### Locating a crystal of required shear modulus among crystals that contain cadmium

The task is to find, among 11 crystals that contain cadmium, one with a shear modulus of 20 GPa ± 1 GPa. The candidates are calculated one after another with MACE-MPA-0 in MACE 0.3.16.

Earlier calculations give the following values of mean nearest-neighbour distance for the candidates.

| candidate | mean nearest-neighbour distance (Å) |
|---|---|
| Mg2ZnCdS4 (Pm) | 2.427 |
| Mn2CdTe3 (P-6m2) | 2.926 |
| CaZnCd2O4 (P-42m) | 2.107 |
| MgCdSi2As2P2 (C2) | 2.380 |
| BeCd2O3 (Imm2) | 1.858 |
| Mn2CdSe2S (Imm2) | 2.511 |
| Mg3Cd4O7 (R3m) | 2.094 |
| MgCdO2 (R3m) | 2.048 |
| GaCd4AgO6 (P2/m) | 2.232 |
| MgZn4CdS6 (C2) | 2.382 |
| GaCd2AgO4 (Ama2) | 2.016 |

For crystals that contain cadmium, earlier results suggest that a larger mean nearest-neighbour distance usually comes with a lower shear modulus, so the choice follows that trend.

We start with Mn2CdTe3, which gives 12 GPa. Since the value falls short of the target, we turn to a crystal with a smaller mean nearest-neighbour distance, Mn2CdSe2S (2.511 Å). Its result is 12 GPa. This is too low, so a crystal with a smaller mean nearest-neighbour distance is taken next: GaCd4AgO6, with 2.232 Å. It gives 23 GPa. Joining the last two results by a straight line gives a mean nearest-neighbour distance of about 2.308 Å for the target. Among those left, MgCdSi2As2P2 is closest, at 2.380 Å, and it gives 27 GPa. The result for MgCdSi2As2P2 does not follow the rule of thumb, since it is further from the target. The mean nearest-neighbour distance is only part of the picture, and the search goes on. A candidate with a larger mean nearest-neighbour distance should bring the value down. The next one is Mg2ZnCdS4, whose mean nearest-neighbour distance is 2.427 Å, and it gives 20 GPa. With a result this close to 20 GPa, this crystal is the one looked for, and the search is complete.